Searching crystals of four elements for a target effective hole mass

Among 11 crystals of four elements, the workflow searches for one with an effective hole mass of 0.472 mₑ within 0.060 mₑ. The effective hole mass is obtained from PBE calculations in Quantum ESPRESSO, one candidate at a time.

The following table gives the minimum direct gap of the candidates, as obtained in earlier calculations.

\begin{tabular}{lrr}
\hline
candidate & structure & minimum direct gap (eV) \\
\hline
KTiCuN2 & P-4m2 & 1.282 \\
HfSn2Pb3O9 & P4/mmm & 2.194 \\
Al4GaAsP4 & Cm & 1.771 \\
Al2GaIn2N5 & R3m & 0.765 \\
CaZnCdTe3 & P3m1 & 0.849 \\
Cs2TaAgS4 & Fddd & 2.651 \\
BaZnNF & P4/nmm & 1.559 \\
KScHf2O6 & Pmm2 & 3.331 \\
Na6IBrO2 & P4/mmm & 1.906 \\
Zr2HfTiO8 & I-42m & 3.579 \\
YSc3Al2N6 & Cm & 0.751 \\
\hline
\end{tabular}

In earlier results for crystals of four elements, the effective hole mass mostly rises with the minimum direct gap, so that a larger minimum direct gap goes with a larger effective hole mass. The candidates are chosen accordingly. The search begins with Na6IBrO2, which gives 1.370 mₑ. The result is above the target. The search therefore moves to a crystal with a smaller minimum direct gap, YSc3Al2N6 (0.751 eV), which gives 0.477 mₑ. This crystal is the one that was looked for, so the search ends here.